The target is a minimum direct gap of 1.740 eV for HC4NCl (P-1), within 0.007 eV. We calculate with r2SCAN+D3(BJ)-ATM in the unnamed plane-wave code to locate the pressure that gives it. Runs are available at 0, 2, 4 and 6 GPa and at no other setting.

The search begins at 6 GPa, which gives 1.599 eV.
Because the first run sits at an extreme setting and falls short of the target, every remaining candidate lies on one side of it. The next run uses 2 GPa and yields 1.710 eV.
A straight line through the two latest points meets the target near 0.9 GPa. At 0 GPa, the closest available setting, we obtain 1.740 eV.
The value is close enough to the target, so the search concludes after three runs.